We want the mean nearest-neighbour distance of Ni (fcc) at 2.449 Å, within 0.002 Å. Calculations with MACE-MPA-0 in MACE 0.3.16 tell us which thickness of a film with (111) faces achieves this. We restrict the search to 4, 6, 8 and 10 Å, since these are the only settings at which a run is possible.

We begin at 10 Å, which gives 2.490 Å. Our first choice is the setting at one end of the range, and the result is too high. Only one side is left to search. We continue with 6 Å, which gives 2.461 Å.

That brings us closer without reaching the target. We go further, to 4 Å, which gives 2.449 Å. This is within the tolerance, so the search stops here.

All runs from the steps above appear below, listed in the order we made them.

```
thickness (Å)  mean nearest-neighbour distance (Å)
10                                           2.490
6                                            2.461
4                                            2.449
```